# Finding a crystal with a set minimum direct gap among crystals that contain potassium

We searched 11 crystals that contain potassium for a minimum direct gap of 2.945 eV within 0.100 eV, running PBEsol in VASP on one candidate at a time. Structural relaxation had been done separately, with PBE.

The known mean atomic mass of all candidates is given below.

| candidate | structure | mean atomic mass (u) |
|---|---|---|
| K2TiAs2 | Ibam | 55.18 |
| K3PS4 | I-42m | 34.56 |
| CsKTeCl6 | F-43m | 56.92 |
| KClO3 | Pnma | 24.51 |
| KSbO3 | R-3 | 41.77 |
| KLaTi2O6 | I-42m | 36.97 |
| K2NaCl3 | P-3m1 | 34.59 |
| KTi2BiO6 | Amm2 | 43.98 |
| KNaBr2F8 | I422 | 31.16 |
| KAg3O2 | P-3m1 | 65.78 |
| K2Na2GeSe4 | Fddd | 56.97 |

In earlier results for crystals that contain potassium, the minimum direct gap was mostly smaller when the mean atomic mass was higher. The candidates were chosen with this in mind.

The minimum direct gap of KAg3O2, the first candidate, was 1.367 eV.

Too low: the next choice was K2TiAs2, whose mean atomic mass was lower at 55.18 u. The result was 0.298 eV.

For K2TiAs2, the value went the wrong way, which showed that the mean atomic mass was not the only factor. We carried on. Since the result was too low, we chose KNaBr2F8, with a lower mean atomic mass of 31.16 u. It gave 2.937 eV.

With this result the crystal was identified, and the search was complete.